The aim here is to find the pressure at which ZnH6C2 (P2_1/c) has a lattice parameter b of 6.8704 Å, within 0.0200 Å. The calculations use r2SCAN+D3(BJ) in the unnamed plane-wave code. Runs exist for 0, 0.5, 1 and 2 GPa and for no other settings.

The search begins at 0 GPa, with a result of 7.0550 Å. So far the result is too high. We know that pressure usually shortens the lattice parameters, so the search moves to 0.5 GPa. That run gives 6.9454 Å.

Going by a straight line through the last two runs, the target should be at about 0.84 GPa. Running at the nearest setting, 1 GPa, gives 6.8769 Å. This is close enough to the target of 6.8704 Å, and the search ends after three runs.

To keep track, the runs above are listed again in the table, in the same order in which they were made.

```
pressure (GPa)   b (Å)
0               7.0550
0.5             6.9454
1               6.8769
```